Of 9 crystals of space group R3m, we looked for one with a volume per atom of 15.3 Å³ to within 0.4 Å³, calculating the volume per atom with SevenNet-l3i5 in SevenNet 0.13.0 for one candidate at a time.

The mean atomic mass was already known for each candidate and is listed below.

```
candidate    mean atomic mass (u)
Ga3In2As5                    81.3
NiCu2Ag3Sb2                  94.1
Al2Ga3P5                     41.8
CdPbS2                       95.9
MgRuP2                       46.8
Al5SbAs3P                    51.2
AlIn4P5                      64.1
AlBP2                        24.9
CoPdSO                       53.4
```

Earlier results for crystals of space group R3m showed that those with a higher mean atomic mass mostly had a larger volume per atom, and this guided the choice.

The first candidate was Al5SbAs3P, with a volume per atom of 24.2 Å³. Too high: the next choice was AlBP2, whose mean atomic mass was lower at 24.9 u. The result was 15.6 Å³. This was the crystal being looked for, and the search ended there.